**Matching a desired electron affinity among films with (10-10) faces**

Among 13 films with (10-10) faces, the search looks for one whose electron affinity comes to 3.306 eV, give or take 0.070 eV, calculating candidates one by one with r2SCAN in the unnamed plane-wave code. Earlier calculations already provide the band gap of each candidate, listed in the table below.

```
candidate             crystal structure             film  band gap (eV)
K2TiF6(10-10)                     P-3m1           19.8 Å           5.43
GaP(10-10)                     wurtzite           13.3 Å           1.59
BaCl2(10-10)                      P-62m           13.8 Å           5.30
Zn3Cd3TeSe3S2(10-10)               P31m           18.9 Å           1.83
GaAs(10-10)                    wurtzite           13.8 Å           1.26
SiSn(10-10)                    wurtzite  3.7 Å, H-capped           1.70
Li2SnF6(10-10)                    P-31m            8.7 Å           6.51
CdSe(10-10)                    wurtzite            7.6 Å           1.74
Al5GaN6(10-10)                     P31m            4.7 Å           2.43
MgTe(10-10)                   NiAs type           14.5 Å           1.75
CdS(10-10)                     wurtzite           14.6 Å           1.79
AlInO3(10-10)                  P6_3/mmc           11.3 Å           1.90
LiAgCl2(10-10)                     R-3m            5.4 Å           2.90
```

Among films with (10-10) faces, the band gap and the electron affinity tend to move in opposite directions in earlier results, so a larger band gap points to a smaller electron affinity. This helps decide where to look.

1. The search starts with AlInO3(10-10), which gives 3.840 eV.
2. The value lies above the target. A larger band gap is needed, and LiAgCl2(10-10), with 2.90 eV, gives 3.354 eV.

That is within the tolerance, so this crystal is the one the search was looking for, found after two runs.